Screening crystals of two elements for a target Young's modulus

Which of 12 crystals of two elements has a Young's modulus of 96.9 GPa, within 4.0 GPa? We calculate the Young's modulus one candidate at a time with SevenNet-0 in SevenNet 0.13.0. Earlier calculations give the mean nearest-neighbour distance of each candidate:

| candidate | mean nearest-neighbour distance (Å) |
|---|---|
| NbC (WC type) | 2.2890 |
| BaS (rock salt) | 3.2308 |
| TiO2 (I4_1/amd) | 1.9518 |
| CaLi5 (P6/mmm) | 2.9809 |
| Pd2Si (Pnma) | 2.4350 |
| ZnTe (wurtzite) | 2.6772 |
| WSi2 (P6_222) | 2.5744 |
| InGe (zinc blende) | 2.6988 |
| AlPd (R-3m) | 2.6375 |
| GeS (rock salt) | 2.7241 |
| VZn3 (Cu3Au type) | 2.7107 |
| Co3Cu5 (P2/m) | 2.4813 |

Prior data on crystals of two elements link a larger mean nearest-neighbour distance with a lower Young's modulus in most cases. This relation directs the search.

The first candidate is TiO2, with a Young's modulus of 134.6 GPa. Since the value lies above the target, we choose NbC, a crystal with a larger mean nearest-neighbour distance (2.2890 Å). It returns 290.6 GPa. Against expectation, the value for NbC moved away from the target, showing that mean nearest-neighbour distance is not all that counts. To lower the result, the search moves to a larger mean nearest-neighbour distance with BaS (3.2308 Å), which gives 53.6 GPa. Drawing a straight line through the last two results suggests a mean nearest-neighbour distance near 3.0587 Å. The nearest remaining candidate is CaLi5 (2.9809 Å), giving 24.1 GPa. Contrary to the expected trend, CaLi5 moves the result away from the target. The mean nearest-neighbour distance is clearly not the whole story. Since the value lies below the target, we choose AlPd, a crystal with a smaller mean nearest-neighbour distance (2.6375 Å). It returns 99.1 GPa. With the target of 96.9 GPa met, this crystal is the one sought, found after five runs.